We ask at which biaxial strain in the (001) plane the minimum direct gap of SiGe5N8 (F-43m) reaches 2.85 eV, within 0.01 eV, and answer with HSE06@PBE calculations in GPAW 26.7.0. PBE supplies the relaxed structures on which these calculations rest. We restrict the search to -3, -2, -1 and 0 %, since these are the only settings at which a run is possible.

We begin at -2 %, which gives 2.92 eV. The value lies above the target. A single run gives no direction, so we add a second run at 0 %, which gives 3.04 eV. A straight line through the last two runs reaches the target at about -3.2 %. The nearest available setting is -3 %, which gives 2.85 eV. This is within the tolerance, so the search stops here.

All runs from the steps above appear below, listed in the order we made them.

| strain (%) | minimum direct gap (eV) |
|---|---|
| -2 | 2.92 |
| 0 | 3.04 |
| -3 | 2.85 |